Calculations with PET-OMAD-S in UPET are used to find the share of Zn replaced by Be for which ZnTe (zinc blende) attains a volume per atom of 22.25 Å³, to within 0.30 Å³. The settings considered here are restricted to 0, 25, 50, 75 and 100 %.

The search is begun at 75 %, where 23.56 Å³ is found. This value is too high, and a single run does not show in which direction to proceed, so a second run is made at 25 %. It gives 26.46 Å³. A linear estimate from the last two runs places the target near 98 %. The closest setting available is 100 %, and it yields 22.13 Å³. With this value, the target of 22.25 Å³ is met within the tolerance, so the search was ended after three runs.